**Band gap of BN (zinc blende) as a function of biaxial strain in the (001) plane**

At which biaxial strain in the (001) plane does the band gap of BN (zinc blende) reach 9.069 eV, within 0.040 eV? We answer this with GFN1-xTB calculations in tblite. The accessible settings are restricted to -2, -1, 0, +1 and +2 %.

The first run, at +1 %, gives 9.400 eV.

Too high, but the trend is not yet known. A second run at +2 % yields 9.055 eV.

This is within tolerance, and the search ends.

Interpolation between the runs places exactly 9.069 eV at about +1.96 %.